Using PBE in VASP 6.6.1, we calculated the formation energy for one candidate at a time in order to find which of 14 crystals that contain germanium reaches -0.97 eV/atom within 0.09 eV/atom.

Values of volume per atom for each candidate, taken from earlier calculations, are listed below.

\begin{tabular}{lrr}
\hline
candidate & structure & volume per atom (Å³) \\
\hline
HfGeSn2O8 & Immm & 11.97 \\
ScTaGe2S6 & Fm-3m & 22.93 \\
CeCuAgGe2 & I-4m2 & 19.29 \\
BaFeGe & Pnma & 26.71 \\
Ca5Co17Si2Ge6 & Amm2 & 15.12 \\
GePbBr4 & C2/m & 31.33 \\
Dy4Fe6RhGe6 & Im-3m & 16.26 \\
ZnAuGe2 & Pmn2\_1 & 18.98 \\
Ti3MnNi2Ge3 & Amm2 & 14.12 \\
Ge3SnSb4 & P-3m1 & 26.15 \\
Zr2HfGeS8 & P-4m2 & 20.73 \\
LaTaGe2O8 & I-4m2 & 13.14 \\
Ge3Sn5 & P-43m & 31.66 \\
SiGe4 & Imm2 & 23.30 \\
\hline
\end{tabular}

Among crystals that contain germanium, earlier results show that a larger volume per atom generally goes with a higher formation energy. This trend guided the choice of candidates.

For the first candidate, HfGeSn2O8, the calculation gave -2.06 eV/atom.

Since the value was too low, Zr2HfGeS8 was calculated next, its volume per atom of 20.73 Å³ being larger. The result was -0.96 eV/atom.

As the value lies within the tolerance, this is the crystal sought, found after two runs.